Target: density of 5.539 g/cm³ for LiInO (P4/mmm), within 0.010 g/cm³. Setting to vary: biaxial strain in the (001) plane. Calculations with MACE-MPA-0 in MACE. Settings are limited to 0, +0.5, +1 and +1.5 %. Other values cannot be run.

First calculation at 0 % gives 5.611 g/cm³.

So far the value is too high. We know that stretching a crystal usually lowers its density. That points to +0.5 %, which gives 5.560 g/cm³.

Right direction, not far enough. Next: +1.5 %. It gives 5.461 g/cm³.

Between +0.5 % and +1.5 %, then. Ran +1 %. Result: 5.511 g/cm³.

Target 5.539 g/cm³ sits between +0.5 % and +1 %. No available setting in between. Neither result is within the tolerance. Closest: +0.5 %, 5.560 g/cm³. Straight-line estimate for the target: about +0.71 %.